The task: find the biaxial strain in the (0001) plane at which Si8Ge3Sn (P3m1) has a strain normal to the plane of -0.510 %, to within 0.090 %. We compute with PBEsol in GPAW. Runs are possible at -2.4, -1.2, +1.2 and +2.4 %, and at no other setting.

We begin with -1.2 %. The result is 0.512 %.

We know that a crystal that is stretched in a plane usually gets thinner across it. With the current value too high, this points to +1.2 %, which yields -0.478 %. The result meets the target -0.510 % within the tolerance, and we stop here after two runs.